### Tuning the density of SiGe2Pb (P3m1) by means of the biaxial strain in the (11-20) plane

This workflow searches for the biaxial strain in the (11-20) plane that brings the density of SiGe2Pb (P3m1) to 6.295 g/cm³ (tolerance 0.010 g/cm³). Each run is a PBEsol calculation in VASP 6.6.1. Runs are possible at -3, -2, -1 and 0 % and at no other setting.

Starting at 0 % gives a value of 6.092 g/cm³.

Because stretching a crystal usually lowers its density and the current value is too low, the workflow selects -2 % as the next setting. It returns 6.226 g/cm³.

A straight line through the last two runs reaches the target at about -3.0 %. The nearest available setting is -3 %, which gives 6.298 g/cm³.

This lies within the tolerance, so the search ends.

For reference, the runs are tabulated below in the sequence in which they were made.

| strain (%) | density (g/cm³) |
|---|---|
| 0 | 6.092 |
| -2 | 6.226 |
| -3 | 6.298 |